Determination of the biaxial strain in the (110) plane at which Ba2LaAg3O6 (P4/mmm) attains a given density

Calculations with PBEsol in VASP 6.6.1 are used to determine the biaxial strain in the (110) plane at which the density of Ba2LaAg3O6 (P4/mmm) equals 6.45 g/cm³, within 0.02 g/cm³. Calculations can be carried out at the following settings only: 0, +1.5, +3 and +4.5 %.

The search is begun at 0 %, where 6.69 g/cm³ is found. It is known that stretching a crystal usually lowers its density. With the current value too high, the setting is therefore moved to +3 %, and 6.46 g/cm³ is obtained. Since this lies within the tolerance, no further run is needed.